The aim is to find the pressure that brings the mean nearest-neighbour distance of ZrSiS4 (I4_1/amd) to 2.2009 Å with a tolerance of 0.0010 Å. Calculations are carried out at the PBEsol level in Quantum ESPRESSO. The search is restricted to the discrete settings 0, 1, 2 and 4 GPa.

At 0 GPa, the first run returns 2.2075 Å. The present value is too high. Because pressure usually brings the atoms closer together, the appropriate next setting is 2 GPa, and this yields 2.1939 Å. A linear estimate from the two latest runs gives approximately 1.0 GPa. Running at the nearest available setting, 1 GPa, yields 2.2005 Å. As this matches 2.2009 Å within the tolerance, the procedure is complete after three runs.

The table below collects every run reported here, in the sequence in which it was performed.

| pressure (GPa) | mean nearest-neighbour distance (Å) |
|---|---|
| 0 | 2.2075 |
| 2 | 2.1939 |
| 1 | 2.2005 |